**Which of the films with (110) faces meets the surface energy requirement**

We look for a crystal with a surface energy of 1.390 J/m², within 0.070 J/m², among 14 films with (110) faces. Candidates are calculated one at a time with PET-OMat-S, using UPET 0.3.1. The table below lists the mean nearest-neighbour distance of every candidate, taken from earlier calculations.

| candidate | crystal structure | film | mean nearest-neighbour distance (Å) |
|---|---|---|---|
| ZrTiN2(110) | P4/mmm | 6.7 Å | 2.165 |
| Fe4Ni(110) | I4/m | 9.0 Å | 2.429 |
| FeNi5(110) | Pmmm | 4.0 Å | 2.418 |
| TaAs2(110) | C2/m | 9.5 Å | 2.623 |
| TlCuSe2(110) | I-42d | 8.3 Å | 2.453 |
| WMoSi2Ge2(110) | P4mm | 7.0 Å | 2.597 |
| LiSi2N3(110) | Cmc2_1 | 9.1 Å | 1.749 |
| YPbPS(110) | P4/mmm | 11.6 Å | 2.808 |
| WMoN(110) | P2/m | 4.9 Å | 2.001 |
| SrPdPtAs2(110) | P4/nmm | 8.9 Å | 2.641 |
| SiO2(110) | I-42d | 8.8 Å | 1.598 |
| YInAg(110) | I4mm | 7.4 Å | 3.004 |
| GaN(110) | zinc blende | 14.6 Å | 1.940 |
| TiNbGe4(110) | F222 | 4.3 Å | 2.621 |

The selection is guided by a trend seen in earlier results for films with (110) faces: a larger mean nearest-neighbour distance mostly comes with a lower surface energy.

The first candidate is WMoSi2Ge2(110), and its surface energy comes out at 1.718 J/m². This is too high, so the next candidate has a larger mean nearest-neighbour distance: YPbPS(110), whose mean nearest-neighbour distance is 2.808 Å. It gives 0.376 J/m². A straight line through the last two results puts the target at a mean nearest-neighbour distance of about 2.649 Å. Of the candidates left, SrPdPtAs2(110) comes nearest, at 2.641 Å, and it gives 0.625 J/m². The result is below the target. We therefore move to a crystal with a smaller mean nearest-neighbour distance, namely TiNbGe4(110) (2.621 Å), which gives 1.266 J/m². The search stops here. Based on the results collected and the rule used for the search, the crystal we are looking for should have a mean nearest-neighbour distance between 2.597 Å and 2.621 Å, but no candidate that has not yet been tried lies in that interval. The nearest value found was 1.266 J/m², for TiNbGe4(110).